This example searches among 11 crystals of space group P6_3/mmc. The goal is a product of resistivity and mean free path of 21.828 ×10⁻¹⁶ Ω m², within 1.000 ×10⁻¹⁶ Ω m². Each run calculates one candidate with PBEsol in VASP 6.6.1. The table lists the volume per atom for each candidate. These values come from earlier calculations.

```
candidate	volume per atom (Å³)
CdCuP	16.59
NiRu2	12.51
YZnSn	21.72
LiAgGe	16.33
CdCuSi	16.49
ReP2	15.40
SrZnSi	23.19
Pd	14.56
BaZnSi	25.89
Mn2Sn	15.18
Ti2Ga	15.54
```

Among crystals of space group P6_3/mmc, a larger volume per atom mostly goes with a larger product of resistivity and mean free path. This is known from earlier results, and it guides our choice.

For NiRu2, the first candidate, we get 5.465 ×10⁻¹⁶ Ω m². The value is below the target. The next candidate should have a larger volume per atom. We take SrZnSi, whose volume per atom is 23.19 Å³. The result is 50.002 ×10⁻¹⁶ Ω m². A straight line through the last two results puts the target at a volume per atom of about 16.43 Å³. Of the crystals left, CdCuSi comes nearest, with 16.49 Å³. It gives 7.739 ×10⁻¹⁶ Ω m². The last two results define a straight line. On it, the target falls at a volume per atom of about 18.72 Å³. CdCuP comes closest, with 16.59 Å³, and gives 15.995 ×10⁻¹⁶ Ω m². The value falls short of the target. Next is YZnSn, with a larger volume per atom, namely 21.72 Å³. The calculation gives 16.868 ×10⁻¹⁶ Ω m². The results so far and the search rule place the wanted volume per atom between 21.72 Å³ and 23.19 Å³. None of the untried candidates has a volume per atom in that range. The closest result was that of YZnSn, at 16.868 ×10⁻¹⁶ Ω m². The search ends here after five runs.